Calculations with GPAW at the PBE+D3(BJ) level were used to find the share of S replaced by Se for which the volume per atom of TaMo2SnS8 (P-6m2) lies within 0.10 Å³ of 19.69 Å³. I could run the calculations only at the following settings: 0, 37.5, 50, 75 and 100 %.

I began at 0 %, which gave 18.72 Å³.

At the extreme setting used first, the result came out too low. This left settings on one side only, and the following run, at 50 %, gave 19.94 Å³.

From a straight line through the previous two runs, I estimated about 40 %. The nearest setting available was 37.5 %, where the value came out as 19.67 Å³.

I reached the target after three runs: 37.5 % gives 19.67 Å³.